## Finding the strain along [100] under uniaxial stress at which AlGaSbAs (Pmm2) reaches a target volume per atom

We want the strain along [100] under uniaxial stress at which AlGaSbAs (Pmm2) has a volume per atom of 25.77 Å³. A tolerance of 0.02 Å³ is allowed. The runs use PBEsol in GPAW. Runs are possible only at -2.25, -1.5, -0.75 and 0 %.

First run: 0 %. Result: 25.83 Å³.

We try -0.75 % next, because the value is too high and stretching a crystal usually gives it more volume. The run gives 25.74 Å³.

Result: no setting works. -0.75 % and 0 % sit next to each other and bracket 25.77 Å³. Neither is close enough. The nearest is -0.75 % at 25.74 Å³. Interpolating linearly between them gives about -0.50 %.